The volume per atom of AlN (wurtzite) should reach 13.088 Å³ within 0.100 Å³. The share of Al replaced by Sc is varied to find the point. Method: PBE, program: VASP. Calculations can be done for 0, 16.7, 50, 83.3 and 100 % and for no other settings.

Run 1, at 100 %: 13.585 Å³.

An extreme setting was used for the first run. The value it gave was too high. The search can only move one way from there. 50 % came next. It gave 12.333 Å³.

By a straight line through the last two results, the target lies near 80 %. 83.3 % is the closest setting available. It yields 13.033 Å³.

This lies within the tolerance. The search ends.